For TiMoSeS (P3m1), the strain along [11-20] under uniaxial stress is varied until the calculated Fermi velocity equals 3.731 ×10⁵ m/s within 0.005 ×10⁵ m/s. All runs use PBEsol in Quantum ESPRESSO. Calculations are available only at the settings -1.5, -0.75, 0, +0.75 and +1.5 %.

The initial run is made at 0 % and gives 3.801 ×10⁵ m/s. Since the result is too high and its dependence on the setting is not yet known, a second calculation is made at +0.75 %, giving 3.764 ×10⁵ m/s. A straight line fitted to the previous two runs crosses the target at about +1.42 %. The next calculation uses the closest available setting, +1.5 %, and yields 3.728 ×10⁵ m/s. Since this value is within the tolerance of the target value, no further runs are needed.